Search among crystals that contain zirconium for a target mean nearest-neighbour distance

I looked for a crystal among 10 crystals that contain zirconium with a mean nearest-neighbour distance of 1.944 Å, within 0.010 Å, calculating the mean nearest-neighbour distance for one candidate at a time with rigid-ion Morse in LAMMPS.

I used the already known mean atomic masses of the candidates, collected in the following table.

```
candidate   structure  mean atomic mass (u)
Zr3SiO8          P2/m                    36
BaZrSn2O7        Imma                    53
ZrGeO4       P2_12_12                    38
ZrTi2O6          C222                    31
SrCaZrTiO6       Pmm2                    36
BaZrAl2O6         R32                    38
ZrTiO4           P2/c                    34
ZrSnO4           Pmmm                    46
ZrSi4GeO12         C2                    26
ZrTiZn2O6          R3                    37
```

To choose among the candidates, I relied on earlier results for crystals that contain zirconium: in these, the mean nearest-neighbour distance is mostly larger where the mean atomic mass is higher.

1. Starting with SrCaZrTiO6, I obtain 2.125 Å.
2. To bring the result down, I turned to ZrSi4GeO12, which has a lower mean atomic mass of 26 u. Its result is 1.620 Å.
3. The last two results, joined by a straight line, point to a mean atomic mass of about 32 u. Among those left, ZrTi2O6 is closest, at 31 u. It yields 1.804 Å.
4. To raise the result, I turned to ZrTiO4, which has a higher mean atomic mass of 34 u. Its result is 1.937 Å.

This crystal is therefore the one I was looking for.